**The biaxial strain in the (11-20) plane required for a set strain normal to the plane in InSb (wurtzite)**

We seek the biaxial strain in the (11-20) plane at which InSb (wurtzite) has a strain normal to the plane of 0.893 %, to within 0.080 %. The strain normal to the plane is calculated with revPBE+D3(BJ) using CP2K. Consider only -1, -0.5, +0.5 and +1 %, since runs at any other setting are not possible here.

Start with +0.5 %. The result is -0.399 %.

With the value too low, the next setting is chosen on the side indicated by the fact that a crystal that is stretched in a plane usually gets thinner across it. This is -1 %, and the result is 0.869 %. The value is accepted. In total, two runs were made.